Calculations with PBE in Quantum ESPRESSO were used to find at which biaxial strain in the (010) plane the density of Ga2SiO5 (Pnma) came to 4.506 g/cm³, within 0.009 g/cm³. At no setting other than -3, -2, -1 and 0 % was a run possible.

The search began at 0 %, where the calculation gave 4.383 g/cm³. The value so far was too low. Since stretching a crystal usually lowers its density, the next run used -2 %, which gave 4.506 g/cm³. This was within the tolerance, and the search ended.